Among 10 crystals that contain zinc, we look for a Young's modulus of 89 GPa. Anything within 2 GPa will do. The Young's modulus comes from PET-OMAD-S calculations in UPET, done for one candidate after another. Earlier calculations give the mean nearest-neighbour distance of each candidate. They are listed below.

```json
[
  {"candidate": "Mg2ZnCd2Te5", "structure": "R3m", "mean nearest-neighbour distance (Å)": 2.7442},
  {"candidate": "ZnCd2TeSe2", "structure": "P3m1", "mean nearest-neighbour distance (Å)": 2.5684},
  {"candidate": "SrZnSbF", "structure": "P4/nmm", "mean nearest-neighbour distance (Å)": 2.6040},
  {"candidate": "Zn3CdO4", "structure": "Cm", "mean nearest-neighbour distance (Å)": 1.9925},
  {"candidate": "ZnCdHgTe3", "structure": "Cm", "mean nearest-neighbour distance (Å)": 2.6941},
  {"candidate": "Ba2ZnWO6", "structure": "Fm-3m", "mean nearest-neighbour distance (Å)": 2.1359},
  {"candidate": "ZnHg3Se4", "structure": "P-43m", "mean nearest-neighbour distance (Å)": 2.5305},
  {"candidate": "ZnSnAs2", "structure": "I-42d", "mean nearest-neighbour distance (Å)": 2.4944},
  {"candidate": "ZnIn2Te4", "structure": "I-4", "mean nearest-neighbour distance (Å)": 2.6981},
  {"candidate": "Zn3HgTe2S2", "structure": "P3m1", "mean nearest-neighbour distance (Å)": 2.4553}
]
```

We can use a trend seen in crystals that contain zinc. Those with a larger mean nearest-neighbour distance mostly have a lower Young's modulus.

1. We begin with ZnHg3Se4. Its calculated Young's modulus is 46 GPa.
2. To bring the value up, the next candidate has a smaller mean nearest-neighbour distance: Ba2ZnWO6 (2.1359 Å). The result is 153 GPa.
3. A linear estimate from the last two results points to a mean nearest-neighbour distance near 2.3719 Å. The closest remaining candidate is Zn3HgTe2S2, with 2.4553 Å. Its result is 52 GPa.

So far, nothing fits. Our rule, applied to the results, narrows the mean nearest-neighbour distance to the range from 2.1359 Å to 2.4553 Å. We have no untried crystal in that range. The best we found was Zn3HgTe2S2, at 52 GPa.